The share of Ag replaced by Ni is varied until the density of Al3Ag2 (P-3m1), calculated with MACE-MPA-0 in MACE, lies within 0.1 g/cm³ of 5.0 g/cm³. Calculations are available only at 0, 25, 50, 75 and 100 %.

Starting at 50 %, the value is 5.2 g/cm³. Too high, but a single run gives no direction. A second run at 0 % gives 5.4 g/cm³. Through the last two results, a straight line meets the target at about 100 %, so the next run is at 100 %. It gives 4.8 g/cm³. A linear estimate from the last two runs puts the target near 67 %. The closest available setting is 75 %, which gives 5.0 g/cm³. That is close enough to 5.0 g/cm³. The search needed four runs in all.

Below, each run appears in the order in which it was made.

```
share replaced (%)	density (g/cm³)
50	5.2
0	5.4
100	4.8
75	5.0
```